## A target elastic constant C33 among crystals of space group P3m1

Using PET-OMAD-S in UPET, the elastic constant C33 is calculated candidate by candidate until one of the 13 crystals of space group P3m1 comes within 10 GPa of 388 GPa.

Each candidate's mean nearest-neighbour distance comes from earlier calculations and is shown in the following table.

```
candidate,mean nearest-neighbour distance (Å)
Ga3SbAsP,2.4327
Al6Sb2AsP3,2.4319
MgZnCd4Te4Se2,2.6759
Pb4TeSe2S,2.9337
AlBPN,1.7684
Mg3CdTeS3,2.5006
AlW2N3,1.9150
AlGaBP3,2.1603
Cd2TeS,2.5975
Zn2BeS3,2.2034
Si3Ge3SnC,2.2373
NaAgCl2,2.7507
NbSi2SnC2,2.0222
```

The choice of candidates follows a pattern seen in earlier results for crystals of space group P3m1: a larger mean nearest-neighbour distance mostly comes with a lower elastic constant C33. The search begins with Ga3SbAsP, which gives 128 GPa. Since the value is below the target, a candidate with a smaller mean nearest-neighbour distance is chosen: AlW2N3, at 1.9150 Å. Its result is 544 GPa. The last two results, joined by a straight line, point to a mean nearest-neighbour distance near 2.1091 Å. Next is AlGaBP3, whose mean nearest-neighbour distance of 2.1603 Å is the closest remaining. The result is 225 GPa. Following a straight line through the previous two results, a mean nearest-neighbour distance of about 2.0350 Å should hit the target. The candidate nearest to that is NbSi2SnC2 (2.0222 Å), giving 384 GPa. With this result, the search has found its crystal.